**Tuning the formation energy of PtAs2 (Pa-3) through the share of Pt replaced by Pd**

The formation energy of PtAs2 (Pa-3) should come to -0.348 eV/atom, within 0.009 eV/atom. The question is which share of Pt replaced by Pd achieves this, and PET-OMAD-S calculations in UPET 0.3.1 settle it. The calculations could be run only at 0, 25, 50, 75 and 100 %.

The first run, at 0 %, gives -0.522 eV/atom. The first run sat at one end of the range of settings, and its result came out too low. That leaves settings on one side only. The next run, at 25 %, gives -0.479 eV/atom.

That was the right direction, just too short a step. So we push on to 50 %. The result is -0.435 eV/atom. Following a straight line through the last two points leads to about 99 %. The nearest setting on offer is 100 %, and it yields -0.344 eV/atom. That counts as a match for -0.348 eV/atom. The search stops after four runs.

The table that follows sums up the runs, from first to last.

| share replaced (%) | formation energy (eV/atom) |
|---|---|
| 0 | -0.522 |
| 25 | -0.479 |
| 50 | -0.435 |
| 100 | -0.344 |